At which biaxial strain in the (111) plane does SiSn (zinc blende) attain a mean nearest-neighbour distance of 2.612 Å, to within 0.002 Å? This was determined from GFN1-xTB calculations performed with tblite 0.8.0. Calculations are available only at the following settings: -4.5, -3, -1.5 and 0 %.

At -3 %, the calculation gives 2.578 Å.
It is known that stretching a crystal usually moves its atoms apart. As the value so far was too low, the search moved to -1.5 %, where the result was 2.595 Å.
A straight line through the last two runs reaches the target at about 0.0 %. The nearest available setting, 0 %, gives 2.613 Å.
The tolerance is thus satisfied, and the search terminates after three runs.

The table below summarizes all runs described above, in chronological order.

```
strain (%),mean nearest-neighbour distance (Å)
-3,2.578
-1.5,2.595
0,2.613
```